A search over biaxial strain in the (0001) plane for the wanted volume per atom of TiMoN2 (P3m1)

Which biaxial strain in the (0001) plane brings the volume per atom of TiMoN2 (P3m1) to 9.785 Å³? We accept anything within 0.030 Å³. To find out, we run PBE in VASP. There are runs at -1.2, 0, +1.2 and +2.4 %. Those are the only settings we can use.

First try: 0 %. That gives 9.946 Å³. Right now we are too high. From physics, stretching a crystal usually gives it more volume. So the next run should use −1.2 %. That run gives 9.776 Å³. This is close enough to 9.785 Å³. We are done, after two runs. Between the runs, interpolation gives about −1.14 % for a value of exactly 9.785 Å³.